Among 9 crystals of space group Pmm2 that contain antimony, we looked for one with a minimum optical phonon frequency of 86 cm⁻¹, allowing 2 cm⁻¹, and evaluated the candidates one by one with PET-OMat-S in UPET. The table below lists the bulk modulus of each candidate, as known from earlier calculations.

```
candidate     bulk modulus (GPa)
In4SbP2N                   56.48
In4SbAs2P                  46.45
Ta3Nb3Sb2                 167.08
GaBSbAs                    72.77
Al3Ga3Sb4As2               50.58
Ga4SbAs2P                  57.36
In6Sb5P                    39.47
Al4SbAs2P                  64.75
Ni3Cu3Sb2                 132.14
```

The choice is guided by earlier results for crystals of space group Pmm2 that contain antimony, in which a higher bulk modulus mostly came with a higher minimum optical phonon frequency. We started with In4SbP2N, which gives 40 cm⁻¹. Since the result is too low, we chose Ta3Nb3Sb2, whose bulk modulus is higher at 167.08 GPa, and obtained 85 cm⁻¹. The search ends with Ta3Nb3Sb2, whose value of 85 cm⁻¹ meets the target after two runs.